The search described here concerns the biaxial strain in the (110) plane at which the volume per atom of CaCoNiAs2 (I-4m2) attains 15.73 Å³, allowing a deviation of 0.02 Å³. It relies on calculations with PBEsol, run in VASP. Calculations can be performed only at the following settings: -2, -1, 0, +1 and +2 %.

An initial calculation at +2 % yields 16.21 Å³. The result so far is too high. The relation that stretching a crystal usually gives it more volume determines the side on which the search continues, and the calculation at +1 % yields 16.05 Å³. A straight line fitted to the last two values meets the target at approximately -1.0 %. The run at -1 %, the setting closest to this estimate, returns 15.83 Å³. A straight line through the last two runs reaches the target at about -1.9 %. The nearest available setting is -2 %, which gives 15.74 Å³. This agrees with the target within the tolerance, so no further calculation is required.